Finding a crystal of chosen static permittivity among crystals of three elements

One candidate at a time, the static permittivity of 13 crystals of three elements is calculated with PBE in the unnamed plane-wave code until one comes to 9.1 within 0.6. Earlier calculations supply the band gap for the candidates, tabulated here.

```
candidate     structure  band gap (eV)
Al3As2P            Imm2            1.5
Al6As5P            P31m            1.8
Na3VO4            I-42m            3.8
SnSiO4             Cmmm            1.8
ZrP2S6           P4_2/m            1.5
Cs2IBr             R-3m            3.9
BaBrF            P4/nmm            4.9
ZrPtSn     half-Heusler            1.0
Ca3PbF8          P4/mmm            4.7
Sc4AlN5            C2/m            0.3
Be4Se3S           P-43m            2.6
Rb2SiF6           Fm-3m            7.0
MgZn4S5             R3m            2.1
```

Earlier results for crystals of three elements show that those with a larger band gap mostly have a lower static permittivity, which guides the choice.

The first candidate is Be4Se3S, with a static permittivity of 7.7. Below target. Next is MgZn4S5, whose band gap is smaller, at 2.1 eV. It returns 8.9. Close enough to 9.1, so this crystal is the one looked for.